This section finds the biaxial strain in the (100) plane giving SiGeO4 (P-42_1m) a strain normal to the plane of 2.3 %, within 0.2 %, using PET-OMat-S calculations in UPET 0.3.1. Runs exist for -2.4, -1.2, +1.2 and +2.4 % only. Other settings are not covered.

Starting value: -1.1 % at +1.2 %. Value so far: too low. Physically, a crystal that is stretched in a plane usually gets thinner across it. The search therefore moves to -2.4 %, with the result 2.2 %. This value meets the target within the tolerance, and the search is finished after two runs.